**Search among crystals with the wurtzite structure for a target band gap**

The question was which of 8 crystals with the wurtzite structure has a band gap of 0.6 eV, within 0.1 eV. We calculated the band gap for one candidate at a time with TASK in VASP 6.6.1. Before these calculations, all structures had already been relaxed with r2SCAN.

For each candidate, the mean atomic mass was known beforehand:

<table>
<tr><th>candidate</th><th>mean atomic mass (u)</th></tr>
<tr><td>InBi</td><td>161.9</td></tr>
<tr><td>ZnSe</td><td>72.2</td></tr>
<tr><td>AlAs</td><td>51.0</td></tr>
<tr><td>GaN</td><td>41.9</td></tr>
<tr><td>ZnO</td><td>40.7</td></tr>
<tr><td>InAs</td><td>94.9</td></tr>
<tr><td>InN</td><td>64.4</td></tr>
<tr><td>AlN</td><td>20.5</td></tr>
</table>

For crystals with the wurtzite structure, earlier results indicated that the band gap is mostly smaller where the mean atomic mass is higher. The choice was guided by this. First calculated was ZnO, with a band gap of 2.1 eV. This was too high, so a crystal with a higher mean atomic mass came next: ZnSe, whose mean atomic mass is 72.2 u. It gave 3.0 eV. ZnSe did not follow the rule of thumb: its result lay further from the target. The mean atomic mass was not all that mattered, so we kept going. Since the result was too high, we chose InAs, with a higher mean atomic mass (94.9 u). Its result was 0.6 eV. The result was within the tolerance, and the search ended with this crystal.